## Selection of a crystal of prescribed density of states near the Fermi level from crystals that contain indium

Which of 14 crystals that contain indium has a density of states near the Fermi level of 0.424 states/eV per atom (tolerance 0.020 states/eV per atom)? Candidates are evaluated sequentially with PBE in CP2K 2026.2. Previously calculated mean nearest-neighbour distances for all candidates are as follows.

```
candidate       structure  mean nearest-neighbour distance (Å)
In2B3As4N             R3m                               2.1806
In2SbP                R3m                               2.6679
InAuSn2             P-3m1                               2.9354
AlInHg       half-Heusler                               2.9145
TiInAgPd            F-43m                               2.8406
In4As3N             P-43m                               2.4352
AlInSbN              Pmm2                               2.2118
InRh            CsCl type                               2.8144
In3CuAg2Sn2            Pm                               2.7731
InHg              WC type                               3.2166
MgIn               P4/mmm                               3.2219
InIr            CsCl type                               2.8261
InN               WC type                               2.4020
InS             rock salt                               2.8497
```

Earlier results for crystals that contain indium show that a larger mean nearest-neighbour distance mostly accompanies a higher density of states near the Fermi level. This trend guides the choice of candidates.

Initial candidate: In2SbP, with 0.065 states/eV per atom. The value falls short of the target. MgIn, whose mean nearest-neighbour distance is larger at 3.2219 Å, is calculated next. It gives 0.411 states/eV per atom. This crystal is therefore identified as the one sought, and no further candidates are examined.